Take TiB2 (P6/mmm). We change its strain along [1-100] under uniaxial stress until the density is 4.624 g/cm³, within 0.008 g/cm³. The calculations are PBEsol, done in GPAW. There are runs at -2.4, -1.2, 0, +1.2 and +2.4 %. Those are the only settings we can use.

We start at +1.2 %. The result is 4.545 g/cm³. The value came out too low. What we know is that stretching a crystal usually lowers its density. So -1.2 % is the sensible next step. It gives 4.623 g/cm³. This is close enough to 4.624 g/cm³. We are done, after two runs.